Out of 13 crystals that contain niobium, one with a formation energy of −1.0985 eV/atom is sought, within 0.0500 eV/atom. Each candidate is calculated in turn with r2SCAN+SOC in the unnamed plane-wave code. The volume per atom of each candidate is known from earlier calculations:

| candidate | structure | volume per atom (Å³) |
|---|---|---|
| TaNb3C4 | Pm-3m | 11.215 |
| NbAl2W5 | P-4m2 | 15.647 |
| HfNb5N6 | P-6m2 | 10.796 |
| Nb2W | I4/mmm | 17.210 |
| Ta2Nb2CN | P3m1 | 13.720 |
| Nb3MoN4 | Pmm2 | 10.490 |
| Ti3NbAl2N2 | P3m1 | 13.317 |
| Nb4CN3 | Fmm2 | 11.000 |
| NbMoSi4 | P4/mmm | 13.970 |
| TaNbVN3 | P-6 | 10.648 |
| Zr2Nb4C3 | P-3m1 | 14.997 |
| TaNbC2 | P4/mmm | 11.169 |
| Ta5Nb | R-3m | 18.526 |

In crystals that contain niobium, as earlier results show, the formation energy mostly rises with the volume per atom: a larger volume per atom goes with a higher formation energy. This guides the search. First comes TaNb3C4, with a formation energy of −0.6973 eV/atom. The result is above the target. A crystal with a smaller volume per atom is next, TaNbVN3 at 10.648 Å³, and it gives −1.2423 eV/atom. A straight line through the last two results puts the target at a volume per atom of about 10.798 Å³. Of the remaining candidates, HfNb5N6 comes nearest, with 10.796 Å³, and gives −1.3873 eV/atom. The rule of thumb fails for HfNb5N6, whose result moved away from the target. The volume per atom is only part of the picture. The search goes on. Since the value is too low, TaNbC2 is chosen next for its larger volume per atom, 11.169 Å³. It gives −0.7161 eV/atom. The value lies above the target, so the next candidate needs a smaller volume per atom. Nb4CN3, with 11.000 Å³, gives −1.0925 eV/atom. This crystal is the one that was looked for, and the search ends after five runs.